### Determination of the biaxial strain in the (001) plane that yields a prescribed in-plane stress in BPO4 (I-4)

A sequence of runs with MACE-MPA-0+D3(BJ) in MACE is carried out to identify the biaxial strain in the (001) plane at which the in-plane stress of BPO4 (I-4) equals -1.155 GPa within 0.100 GPa. The settings considered here are restricted to -1.6, -0.8, +0.8 and +1.6 %.

A first calculation at -0.8 % gives -0.575 GPa. It is known that more stretching needs more tensile stress. With the current value too high, the calculation was therefore repeated at -1.6 %, which yielded -1.221 GPa. This lies within the tolerance, and the search was concluded after two runs.